**Finding the strain along [1-100] under uniaxial stress that gives GaN (wurtzite) a chosen uniaxial stress**

Which strain along [1-100] under uniaxial stress gives GaN (wurtzite) a uniaxial stress of −7.139 GPa, within 0.700 GPa? We find out by calculation with Stillinger-Weber in LAMMPS 22 Jul 2025. Runs are available only at -2.4, -1.2, +1.2 and +2.4 %.

At +1.2 %, the first run yields 3.388 GPa. So far the value is too high. We know that more stretching needs more tensile stress. The search therefore moves to −1.2 %. The result is −3.279 GPa.

The last two runs define a straight line. That line hits the target at roughly −2.6 %. The run at −2.4 %, the nearest setting, gives −6.694 GPa. The target was −7.139 GPa. This result lies within the tolerance, so we stop after three runs.